The question was at which share of Si replaced by Sb the maximum gap near the Fermi level of Si (diamond) reaches 0.697 eV, within 0.020 eV. It was answered by calculations with r2SCAN in VASP. Runs can only be carried out at the following settings: 0, 1.85, 3.12 and 6.25 %.

First, a run at 6.25 % was made, giving 0.401 eV. Since the first run already used an extreme setting and its value came out too low, the search could only continue in one direction. The next run was made at 3.12 %, which gave 0.687 eV. With this result the target of 0.697 eV is reached within the tolerance, and the search was ended after two runs.